## Finding the biaxial strain in the (001) plane that gives RuO2 (rutile) the volume per atom we want

Our task is to find the biaxial strain in the (001) plane at which RuO2 (rutile) has a volume per atom of 10.63 Å³, within 0.02 Å³. We shall do this by running PBEsol calculations in the unnamed code. Each calculation has to use one of the settings listed here: 0, +1, +2 and +3 %.

A first run at +1 % returns 10.41 Å³. With the value currently too low, we can use the fact that stretching a crystal usually gives it more volume. This points us to +2 %, which gives 10.53 Å³.

A linear estimate from the last two runs points to about +2.8 %. The nearest setting we can use is +3 %, and it gives 10.64 Å³. This lies within the tolerance, so the search is finished after three runs.